We searched among 16 crystals that contain niobium for one with a phonon-limited resistivity at 300 K of 17.1 μΩ cm, within 2.0 μΩ cm, calculating the phonon-limited resistivity at 300 K of one candidate at a time with PBEsol in the unnamed code. Each candidate's Fermi velocity had been calculated earlier. The values were as follows.

| candidate | mean Fermi velocity (×10⁵ m/s) |
|---|---|
| NbH2 (fluorite) | 5.6 |
| TiNbRuMo (F-43m) | 4.0 |
| TaNbW2 (Heusler) | 7.1 |
| TiNbSiGe (Cmm2) | 4.1 |
| TaNbAg2 (P4/mmm) | 4.9 |
| TiNb2 (CdI2 type) | 2.8 |
| NbMo3 (P2/m) | 7.3 |
| NbMo3 (Immm) | 7.1 |
| Ta2Nb (CdI2 type) | 3.9 |
| NbAlPC (P3m1) | 5.4 |
| TaNbRuW (F-43m) | 3.3 |
| NbCo2Mo (Cmmm) | 4.1 |
| NbMo (P2_1/m) | 6.6 |
| NbAlCuAg (P4mm) | 6.4 |
| TaNbMo2 (Cmm2) | 6.2 |
| NbAl2Ir (P4/mmm) | 4.8 |

The choice was guided by earlier results for crystals that contain niobium: among them, a higher Fermi velocity mostly came with a lower phonon-limited resistivity at 300 K.

We began with NbAlCuAg and obtained 10.4 μΩ cm.

Since the value was below the target, the search moved to a lower Fermi velocity with NbH2, at 5.6 ×10⁵ m/s, which gave 11.3 μΩ cm.

The value lay below the target, so the search moved to a lower Fermi velocity. For TaNbAg2, with 4.9 ×10⁵ m/s, the calculation gave 16.4 μΩ cm.

The value was close enough to 17.1 μΩ cm, and the search stopped with this crystal.